We look among 12 crystals that contain lithium for one whose mean nearest-neighbour distance equals 2.62 Å to within 0.03 Å. Each candidate in turn receives a MACE-MPA-0 calculation in MACE. Before any calculation, we have the mean atomic mass of every candidate, as follows.

| candidate | mean atomic mass (u) |
|---|---|
| SrLi4P2 (R-3m) | 25.33 |
| Li8SeS3 (Pm-3m) | 19.22 |
| LiZnAs (half-Heusler) | 49.08 |
| Li4AlGa3O8 (C2) | 24.49 |
| Sr2Li2Mg2O5 (P-3m1) | 28.88 |
| Li3Cd (Cu3Au type) | 33.31 |
| LiCuSi2 (Cmcm) | 31.66 |
| Li6SeC (P-6m2) | 16.58 |
| LiMg2In2Pd3 (P-4m2) | 75.56 |
| Li2LaSn (Heusler) | 67.88 |
| Li2AgBr3 (C2/m) | 60.24 |
| Li2ZnSnS4 (Pmn2_1) | 40.78 |

The choice of candidates draws on earlier results for crystals that contain lithium: within this group, a larger mean nearest-neighbour distance mostly accompanies a higher mean atomic mass.

The search starts with Li2ZnSnS4. Its mean nearest-neighbour distance is 2.39 Å. Since the result falls short of the target, the next candidate has a higher mean atomic mass. We take Li2AgBr3 (60.24 u) and find 2.78 Å. Drawing a straight line through the two latest results, we expect the target at a mean atomic mass of roughly 52.26 u. LiZnAs, with 49.08 u, lies nearest among the rest. It yields 2.59 Å. Here the result agrees with the target of 2.62 Å, which identifies this crystal as the one sought.